Among 10 crystals that contain carbon, a crystal with an elastic constant C44 of 178.52 GPa ± 5.00 GPa is sought. Candidates are calculated one by one with WC in SIESTA. The candidates and their volume per atom, taken from earlier calculations:

```json
[
  {"candidate": "SnC", "structure": "zinc blende", "volume per atom (Å³)": 16.38},
  {"candidate": "ZrC", "structure": "zinc blende", "volume per atom (Å³)": 16.18},
  {"candidate": "HfC", "structure": "zinc blende", "volume per atom (Å³)": 15.64},
  {"candidate": "SiC", "structure": "wurtzite", "volume per atom (Å³)": 10.49},
  {"candidate": "SiC", "structure": "P6_3mc", "volume per atom (Å³)": 10.51},
  {"candidate": "TiC", "structure": "rock salt", "volume per atom (Å³)": 9.98},
  {"candidate": "GePb2C", "structure": "R3m", "volume per atom (Å³)": 25.59},
  {"candidate": "ZrC", "structure": "rock salt", "volume per atom (Å³)": 12.82},
  {"candidate": "NbC", "structure": "rock salt", "volume per atom (Å³)": 11.12},
  {"candidate": "HfC", "structure": "rock salt", "volume per atom (Å³)": 12.27}
]
```

The selection uses a trend seen in earlier results for crystals that contain carbon: a larger volume per atom mostly comes with a lower elastic constant C44. Run 1: SnC, elastic constant C44 110.17 GPa. The value is below the target. The next candidate, SiC (P6_3mc), has a smaller volume per atom (10.51 Å³) and gives 160.10 GPa. Since the result falls short of the target, the search turns to TiC, whose volume per atom is smaller, at 9.98 Å³. Its result is 177.61 GPa. This is within the tolerance of the target, so this crystal is the one sought.